**Finding the number of layers that gives ZrS2 (CdI2 type) a set effective hole mass**

Goal: an effective hole mass of 0.246 mₑ ± 0.002 mₑ for ZrS2 (CdI2 type), by varying the number of layers. Calculations: LDA, SIESTA 5.4.2. Each structure was first relaxed with r2SCAN+D3(BJ). The search is restricted to the settings 1, 2, 3 and 5 layers.

The first run, at 3 layers, gives 0.251 mₑ.

The value exceeds the target. A second run at 2 layers, to find the direction, gives 0.246 mₑ.

The target of 0.246 mₑ is met within the tolerance, and the search stops here.